### Maximum zone-centre phonon frequency without LO shift screening of crystals that contain germanium against a target value

This section searches 10 crystals that contain germanium for one with a maximum zone-centre phonon frequency without LO shift of 241.1 cm⁻¹ within 3.0 cm⁻¹. Each candidate's maximum zone-centre phonon frequency without LO shift is calculated in turn with HSE12s, using the unnamed plane-wave code. Earlier calculations give the following values of volume per atom for the candidates.

| candidate | structure | volume per atom (Å³) |
|---|---|---|
| BaGe2 | CdI2 type | 27.8 |
| NbRuGe | P-6m2 | 15.0 |
| HfTaGe | I4/mmm | 18.3 |
| TaNbGe | I4/mmm | 17.1 |
| VRuGe | P-6m2 | 13.6 |
| NiGe | Pnma | 13.1 |
| RuMoGe | P-6m2 | 14.1 |
| GeO2 | rutile | 9.1 |
| Cu7Ge | Fm-3m | 12.4 |
| TaRuGe | P-6m2 | 15.0 |

In earlier work on crystals that contain germanium, those with a larger volume per atom were mostly found to have a lower maximum zone-centre phonon frequency without LO shift. Candidates are picked with this in mind.

A first calculation, for BaGe2, returns 223.0 cm⁻¹.

This is too low, so a crystal with a smaller volume per atom comes next: TaNbGe, whose volume per atom is 17.1 Å³. It gives 263.3 cm⁻¹.

Since the result is above the target, HfTaGe is chosen next for its larger volume per atom of 18.3 Å³. Its result is 241.4 cm⁻¹.

The result is within tolerance of the target, which identifies this as the crystal sought.